### Controlling the in-plane stress of TaNbC (P3m1) with the biaxial strain in the (0001) plane

Using VASP 6.6.1 with PBEsol, we search for the biaxial strain in the (0001) plane at which the in-plane stress of TaNbC (P3m1) equals -4.57 GPa to within 0.80 GPa. The settings open to us are limited to -1.5, -0.75, +0.75 and +1.5 %, so only these can be considered.

At +0.75 %, the first calculation yields 3.97 GPa.

We know that more stretching needs more tensile stress. With the current value too high, this points to -0.75 % as the next setting, and the run there gives -4.18 GPa. With this, the target of -4.57 GPa is met within the tolerance, and we stop.